Using Stillinger-Weber in LAMMPS 22 Jul 2025, the strain along the line at right angles to a shortest lattice vector under uniaxial stress is varied until the mean nearest-neighbour distance of MoSe2 (single layer) lies within 0.0020 Å of 2.5224 Å. Only the settings -2.4, -1.2, 0, +1.2 and +2.4 % were available for the runs.

Starting at 0 %, the calculation gives 2.5293 Å. The value so far is too high. Since stretching a crystal usually moves its atoms apart, the next setting is -2.4 %, which gives 2.5078 Å. According to a straight line through the two latest runs, the target should be met near -0.8 %. The nearest setting, -1.2 %, gives 2.5184 Å. None of the settings meets the tolerance. The results for -1.2 % and 0 %, which are neighbours, lie on either side of 2.5224 Å. Closest is -1.2 % with 2.5184 Å, and linear interpolation between the two places the target near -0.8 %.